Which of the single layers has the wanted ionisation energy

Using HSEsol in VASP, candidates from 10 single layers are calculated one after the other until one has an ionisation energy within 0.100 eV of 7.759 eV. No relaxation was part of these runs. The structures had already been relaxed with PBEsol. Previous calculations give these band gaps for the candidates.

| candidate | band gap (eV) |
|---|---|
| Bi4Sb2Te9 | 1.2 |
| ScCl3 | 5.5 |
| Pt3SnS8 | 2.3 |
| Zr2TiSnS8 | 1.4 |
| GaCl3 | 5.5 |
| PbCl2 | 3.9 |
| TlF | 4.5 |
| CrBr2Cl | 3.4 |
| CaCdCl4 | 5.6 |
| HfSn3Se8 | 0.9 |

Among single layers, a larger band gap has mostly gone with a higher ionisation energy in earlier results, so the choice is made with that in mind.

A first calculation on GaCl3 returns 8.930 eV.

With the value too high, PbCl2 comes next for its smaller band gap of 3.9 eV, and it gives 7.950 eV.

The linear estimate from the last two results is a band gap of about 3.6 eV. Of the crystals left, CrBr2Cl, at 3.4 eV, is nearest, and it gives 7.749 eV.

Found it. This crystal meets the tolerance after three runs.